Finding the strain along [110] under uniaxial stress at which Ba2ZrHfO6 (P4/mmm) reaches a target volume per atom

Target: a volume per atom of 14.38 Å³ for Ba2ZrHfO6 (P4/mmm), within 0.01 Å³. Setting to vary: strain along [110] under uniaxial stress. Each value is calculated with PBEsol in VASP 6.6.1. The setting is limited to a fixed set. It can take -1.5, -1, -0.5 and 0 %, and nothing in between.

At 0 %, the first run gives 14.44 Å³. We try −1 % next, because the value is too high and stretching a crystal usually gives it more volume. The run gives 14.37 Å³. This meets the target. At −1 %, the value is 14.37 Å³. The search took two runs.